**The biaxial strain in the (0001) plane at which Sb (R-3m) reaches the wanted basal-plane product of resistivity and mean free path**

We looked for the biaxial strain in the (0001) plane that brings the basal-plane product of resistivity and mean free path of Sb (R-3m) to 72.08 ×10⁻¹⁶ Ω m², with a tolerance of 0.90 ×10⁻¹⁶ Ω m², using r2SCAN in the unnamed code. All crystal structures come from an earlier relaxation with PBEsol. Only the settings -1, 0, +1 and +2 % were possible for the runs.

The first run, at 0 %, gives 63.01 ×10⁻¹⁶ Ω m². The result is too low. With only one point the direction is unclear, so we checked +1 % as well: 59.86 ×10⁻¹⁶ Ω m².

The last step went the wrong way, so we tried −1 %, on the other side. It gives 71.72 ×10⁻¹⁶ Ω m². That lies within the tolerance of the target, so no more runs are needed.